Share of Sb replaced by As as a control on the volume per atom of Al3InSb4 (P-43m)

I now ask what share of Sb replaced by As brings the volume per atom of Al3InSb4 (P-43m) to 31.18 Å³, allowing a tolerance of 0.30 Å³. To find out, I carried out a series of MACE-MPA-0 calculations in MACE 0.3.16. Calculations are available only at the following settings: 0, 25, 50, 75 and 100 %.

The run at 25 %, with which I began, gives 29.55 Å³. As the value is too low and its dependence on the setting is not yet known, I made a second run at 0 %. It gives 31.32 Å³. That is close enough to 31.18 Å³, and the search is complete. An interpolation between the runs puts the setting for exactly 31.18 Å³ at roughly 2.0 %.